# A screen of films that contain arsenic for a target ionisation energy

Candidates are calculated one after another until one has an ionisation energy of 4.4 eV, within 0.1 eV. The pool holds 15 films that contain arsenic. The method is r2SCAN in VASP 6.6.1. The following table shows the band gap for each candidate. The values come from earlier calculations.

```
candidate           crystal structure                    film  band gap (eV)
Ga2In3As3P2(11-20)                R3m                   4.1 Å           1.97
In3AsPN(010)                       Cm                   8.1 Å           1.08
CuAsS(100)                       Pnma                  16.9 Å           0.18
Ga2In2AsN3(11-20)                 R3m                   7.1 Å           0.60
BiAsSe(110)                      Pnma                   5.2 Å           1.20
NaBeAs(11-20)                P6_3/mmc                   9.6 Å           1.95
AlGaAsN(11-20)                    R3m                   5.4 Å           0.61
KNa2AsO4(100)                   I-42m                  14.3 Å           3.90
Ga2AsP(11-20)                     R3m                   5.9 Å           0.59
Al3As2N(110)                        –  12 Å, N at the surface           0.25
AlAs(11-20)                  wurtzite                  14.0 Å           1.83
Al2In3As3P2(11-20)                R3m                   6.2 Å           0.88
Zn2CuAs2O8(001)                   P-1                  12.6 Å           1.62
B5Sb2AsP2(11-20)                  R3m                   3.4 Å           1.56
Ga2AsN(100)                    Pmn2_1                   3.6 Å           2.40
```

The choice of candidate follows a rule for films that contain arsenic. In earlier results, a larger band gap mostly came with a higher ionisation energy. Candidate one is AlGaAsN(11-20). The calculated value is 5.2 eV. This is above the target. The next candidate should have a smaller band gap. The choice is CuAsS(100) (0.18 eV), which gives 4.4 eV. This crystal is the one that was looked for.